Finding the biaxial strain in the (0001) plane that gives ZnCdSe2 (P3m1) the wanted mean nearest-neighbour distance

The question for ZnCdSe2 (P3m1) is which biaxial strain in the (0001) plane puts its mean nearest-neighbour distance at 2.528 Å, allowing 0.001 Å either way. We find out with Stillinger-Weber calculations in LAMMPS. Only the settings 0, +1.2, +2.4 and +3.6 % were available for the calculations.

Our first run is at 0 %, and it comes out at 2.503 Å.

The value so far is too low. Since stretching a crystal usually moves its atoms apart, the next setting should lie on the side that corrects this, so we try +1.2 %, which gives 2.511 Å.

A linear estimate from the last two runs puts the target near +3.7 %, so we run at +3.6 %, the closest setting available, and get 2.528 Å.

With this result inside the tolerance, we can stop the search.